### Tuning the maximum atomic spin moment of TiCrN2 (P4/mmm) by biaxial strain in the (110) plane

At which biaxial strain in the (110) plane does the maximum atomic spin moment of TiCrN2 (P4/mmm) reach 2.24 μB, within 0.01 μB? This was determined by optB86b-vdW calculations in VASP. The geometries were taken from an earlier relaxation performed with PBEsol. Runs can be carried out at -2.4, -1.2, 0, +1.2 and +2.4 % and at no other settings.

The first run, at 0 %, gives 2.29 μB. A second run at −2.4 % is needed to find the direction, since the value so far is too high. It returns 2.19 μB. From a linear estimate based on the last two runs, about −1.2 % is expected to give the target. The calculation is therefore run at −1.2 % and returns 2.24 μB. The result is within the tolerance, so no further runs are needed. The search required three runs in total.

For reference, the runs are summarised below in the order of their execution.

| strain (%) | max. spin moment of an atom (μB) |
|---|---|
| 0 | 2.29 |
| −2.4 | 2.19 |
| −1.2 | 2.24 |